### Finding the strain along [001] under uniaxial stress at which TeO2 (P4_12_12) reaches a target uniaxial stress

The aim is the strain along [001] under uniaxial stress that brings the uniaxial stress of TeO2 (P4_12_12) to 1.16 GPa, within 0.20 GPa. Calculations with PBEsol in VASP 6.6.1 answer this. The accessible settings are limited to -2, -1, +1 and +2 %.

The calculation at −1 % comes first and gives −1.21 GPa. As more stretching needs more tensile stress and the result so far is too low, the search moves to +2 %, giving 1.97 GPa. From a straight line through the last two results, the target lies at about +1.2 %. We run at +1 %, the nearest setting available, and obtain 1.07 GPa. The target of 1.16 GPa is thus met within tolerance, after three runs.